Calculations with PBEsol in VASP are used to search 12 crystals of space group Immm that contain nitrogen for one with a density of states near the Fermi level of 0.443 states/eV per atom, within 0.006 states/eV per atom. Only one candidate is calculated at a time. Earlier calculations give the mean nearest-neighbour distance of the candidates, which is tabulated below.

| candidate | mean nearest-neighbour distance (Å) |
|---|---|
| Zr2HfNb2N5 | 2.2144 |
| Zr3CN2 | 2.2898 |
| Ti3CN2 | 2.1112 |
| Hf2TiN3 | 2.1933 |
| Ti3Nb2N5 | 2.1104 |
| Zr2Hf3CN4 | 2.2595 |
| Hf3CN2 | 2.2565 |
| Hf2Nb3CN4 | 2.2022 |
| ScTi2N3 | 2.1193 |
| Zr3Hf2N5 | 2.2434 |
| TiNb2N3 | 2.1301 |
| HfTi2CN2 | 2.1585 |

Earlier results for crystals of space group Immm that contain nitrogen show a tendency for a larger mean nearest-neighbour distance to go with a lower density of states near the Fermi level, and this tendency guides the search. The first candidate chosen is Hf2TiN3. Its density of states near the Fermi level is calculated as 0.368 states/eV per atom. Since the result falls short of the target, the next candidate should have a smaller mean nearest-neighbour distance. Ti3CN2 is chosen (2.1112 Å), and 0.353 states/eV per atom is obtained. Against expectation, Ti3CN2 has taken the search further from the target. Thus the mean nearest-neighbour distance alone does not decide the outcome, and further candidates must be tried. A value below the target calls for a crystal with a smaller mean nearest-neighbour distance. The choice falls on Ti3Nb2N5 (2.1104 Å), which yields 0.444 states/eV per atom. Since the target of 0.443 states/eV per atom is met within the tolerance, this crystal is taken as the answer.